The aim is a lattice parameter c of 3.200 Å for Sc2PBr (P4/mmm), within 0.008 Å. The pressure required is searched for with PET-MAD-S 1.6 in UPET. No settings other than 0, 4, 8 and 12 GPa were considered in the runs.

A first run at 4 GPa gives 3.248 Å. So far the value is too high. 8 GPa is tried next, since pressure usually shortens the lattice parameters. It gives 3.197 Å.

This is within the tolerance, and the search is ended. For exactly 3.200 Å, interpolation between the runs suggests a setting of about 7.76 GPa.